A chosen volume per atom for TiAsCl (P3m1), reached by varying the biaxial strain in the (0001) plane

At which biaxial strain in the (0001) plane does the volume per atom of TiAsCl (P3m1) reach 21.831 Å³, within 0.050 Å³? Calculations with r2SCAN+rVV10 in VASP should answer this. The choice is limited to 0, +1, +2 and +3 %. Settings in between can't be run.

The search begins at 0 %, with a result of 21.498 Å³. The value so far is too low. Since stretching a crystal usually gives it more volume, the next setting to try is +2 %. It gives 22.159 Å³.

A straight line through the last two runs reaches the target at about +1.0 %. The nearest available setting is +1 %, which gives 21.825 Å³. Close enough to the target of 21.831 Å³. The search ends after three runs.

Below is a summary of the runs, in the sequence they were carried out.

| strain (%) | volume per atom (Å³) |
|---|---|
| 0 | 21.498 |
| 2 | 22.159 |
| 1 | 21.825 |